For GeO2 (rutile), I searched for the thickness of a film with (110) faces that gives a mean nearest-neighbour distance of 1.8484 Å, within 0.0030 Å. The runs used rigid-ion Morse in LAMMPS. The runs are limited to 6.3, 9.4, 12.5 and 15.7 Å.

I started at 12.5 Å. That gives 1.8310 Å.
That is too low. One run doesn't show which way to go, so I made a second one at 6.3 Å. It gives 1.7886 Å.
Wrong direction. At 15.7 Å, on the other side, the result is 1.8469 Å.
This one is within the tolerance. The search is finished.